Selecting one of the crystals that contain selenium by its band gap

Which of 11 crystals that contain selenium reaches a band gap of 2.3 eV, within 0.1 eV? To answer this, I computed the band gap of one candidate at a time with HSE06 in VASP. All calculations start from structures that I relaxed previously with PBEsol.

The table below gives the known mean atomic mass of every candidate.

<table>
<tr><th>candidate</th><th>structure</th><th>mean atomic mass (u)</th></tr>
<tr><td>MgGa2Te2Se2</td><td>C2</td><td>82.41</td></tr>
<tr><td>CdHgTeSe</td><td>Pmm2</td><td>129.89</td></tr>
<tr><td>ZnBeTeSe</td><td>P3m1</td><td>70.24</td></tr>
<tr><td>Ga4Ag2As2Se3S</td><td>C2</td><td>76.12</td></tr>
<tr><td>Zn3SeS2</td><td>P3m1</td><td>56.54</td></tr>
<tr><td>Na2Ga2Te3Se</td><td>Fmm2</td><td>80.90</td></tr>
<tr><td>Zn2Cd2TeSe3</td><td>Pm</td><td>90.01</td></tr>
<tr><td>GaCuTeSe</td><td>Cc</td><td>84.96</td></tr>
<tr><td>CuAgSe</td><td>Cmcm</td><td>83.46</td></tr>
<tr><td>Na8Se3S</td><td>Pm-3m</td><td>37.74</td></tr>
<tr><td>HgSe</td><td>wurtzite</td><td>139.78</td></tr>
</table>

Among crystals that contain selenium, a higher mean atomic mass has in earlier calculations mostly gone together with a smaller band gap, and I relied on this to choose the next candidate.

The search opened with Zn2Cd2TeSe3, which yielded 1.8 eV. The result lies below the target, which calls for a lower mean atomic mass. I took Ga4Ag2As2Se3S, at 76.12 u, and its calculation gave 0.9 eV. The result for Ga4Ag2As2Se3S moved away from the target, contrary to the rule of thumb, so the mean atomic mass is evidently not all that matters. I continued the search nonetheless. With the result too low, I selected Na8Se3S, which has a lower mean atomic mass of 37.74 u. It yielded 3.1 eV. A linear estimate from the last two results places the target near a mean atomic mass of 51.70 u. The nearest remaining candidate is Zn3SeS2, with 56.54 u, which gave 2.8 eV. Since the result is above the target, the next candidate was ZnBeTeSe, with a higher mean atomic mass of 70.24 u. This gave 2.4 eV. The crystal thus meets the criterion, and the search was complete after five runs.